Here is a search problem. For La2AlCoO6 (P4/mmm), at which biaxial strain in the (100) plane does the density come to 6.86 g/cm³ within 0.01 g/cm³? The runs use PBE in GPAW. Keep in mind that results can be obtained for -1, 0, +1 and +2 % only, so those are the settings we can check.

The first run, at −1 %, gives 6.95 g/cm³.

The current value is too high, and stretching a crystal usually lowers its density. Both together point to 0 % as the next setting. Running it gives 6.86 g/cm³. The result falls within the tolerance, so the search is finished after two runs.